# Finding the strain along [1-100] under uniaxial stress that gives WMoTe3S (P3m1) the wanted band gap

Let's find which strain along [1-100] under uniaxial stress brings the band gap of WMoTe3S (P3m1) to 0.595 eV, within 0.020 eV. The calculations use GLLB-SC in GPAW 26.7.0. Before these calculations, the crystal structures had already been relaxed with rVV10. Runs exist for -2, -1, 0, +1 and +2 %. Those are the only settings we can pick from.

At 0 %, the first calculation comes out at 0.555 eV. We're below the target, and from one run we can't see which way to go. The next run, at -1 %, gives 0.640 eV. The search stops with no setting found. The two neighbours -1 % and 0 % bracket the target, 0.595 eV, but both results are outside the tolerance. We report 0 % as the closest, at 0.555 eV, and note that a straight line between the two results reaches the target at about -0.5 %.